### Selecting from crystals of space group P4/mmm a crystal of given formation energy

To identify, among 14 crystals of space group P4/mmm, a crystal with a formation energy of -0.44 eV/atom to within 0.08 eV/atom, LDA calculations in SIESTA 5.4.2 are carried out for one candidate after another. For each candidate the mean nearest-neighbour distance has been computed before, and the results are set out here.

| candidate | mean nearest-neighbour distance (Å) |
|---|---|
| Ba2HfGeO6 | 2.13 |
| InTlI2 | 3.53 |
| Al4Ni2CuAg | 2.51 |
| CaMg2BiN | 2.42 |
| TiCo2RuSi8 | 2.33 |
| TiAlRh2 | 2.60 |
| InTlP2 | 2.65 |
| GaAlAs2 | 2.63 |
| NbSe2F | 2.24 |
| AlInAs2 | 2.73 |
| BaPdO2 | 2.20 |
| Mg2SnPCl3 | 2.68 |
| FeCo2Ni | 2.43 |
| Co2NiSn | 2.57 |

Among crystals of space group P4/mmm, a larger mean nearest-neighbour distance has generally gone together with a higher formation energy in earlier results. The search makes use of this.

For Co2NiSn, the first crystal calculated, the formation energy is 0.06 eV/atom.

Being too high, the result points towards a smaller mean nearest-neighbour distance. The choice falls on FeCo2Ni (2.43 Å), which gives -0.02 eV/atom.

The value lies above the target, and NbSe2F, whose mean nearest-neighbour distance of 2.24 Å is smaller, is tried next. The result is -1.25 eV/atom.

Joining the last two results by a straight line suggests a mean nearest-neighbour distance near 2.37 Å. Among those left, TiCo2RuSi8 (2.33 Å) is the nearest and gives -0.43 eV/atom.

This crystal therefore meets the requirement, and the search is complete.